Finding the biaxial strain in the (100) plane that gives Pt2PbTeS2 (P-4m2) a chosen density

The aim is to find the biaxial strain in the (100) plane at which Pt2PbTeS2 (P-4m2) has a density of 9.03 g/cm³, within 0.01 g/cm³. The runs were made with PET-OMAD-S in UPET. Only the settings -0.8, 0, +0.8 and +1.6 % are available for runs.

A first run is made at 0 %. It gives 9.13 g/cm³.
Here the value is too high, and stretching a crystal usually lowers its density. This points to +0.8 % as the next setting, which yields 9.03 g/cm³.
This meets the target of 9.03 g/cm³ within the tolerance, and no further runs are needed.